# Finding the biaxial strain in the (0001) plane that gives SiC (R3m) a chosen density

For SiC (R3m), the question is which biaxial strain in the (0001) plane gives a density of 3.08 g/cm³, with a tolerance of 0.01 g/cm³. The runs use PBE in VASP. Calculations are available only at -1.6, -0.8, 0, +0.8 and +1.6 %.

The search begins at 0 %, which gives 3.17 g/cm³. So far the value is too high. It is known that stretching a crystal usually lowers its density, and this points to +1.6 % as the next setting. The calculation there gives 3.08 g/cm³. This meets the target of 3.08 g/cm³ within the tolerance, which ends the search.